We wish to know the biaxial strain in the (001) plane at which the density of states near the Fermi level of NbReTe2S2 (Pmn2_1) comes to 0.320 states/eV per atom, give or take 0.005 states/eV per atom. Calculations with r2SCAN+D3(BJ), carried out in VASP, will settle the question. We are restricted to the settings -1.2, 0, +1.2 and +2.4 %, since runs are possible at these and at no others.

We begin at -1.2 % and obtain 0.299 states/eV per atom.

With the first run made at a limit of the range and its value too low, settings on only one side are left for consideration. 0 % is selected next. The result is 0.317 states/eV per atom.

This lies within the tolerance, so we are finished after two runs.